I want to find the pressure at which Zr2Si3Sn2C3 (P3m1) has a lattice parameter c of 18.462 Å, within 0.010 Å. For this I use r2SCAN in GPAW 26.7.0. My calculations are limited to the following settings: 0, 2, 4 and 6 GPa.

My first calculation is at 2 GPa. It gives 18.526 Å. The value so far is too high. Since pressure usually shortens the lattice parameters, I move to 4 GPa, which gives 18.456 Å. That meets the target 18.462 Å within the tolerance, and I stop.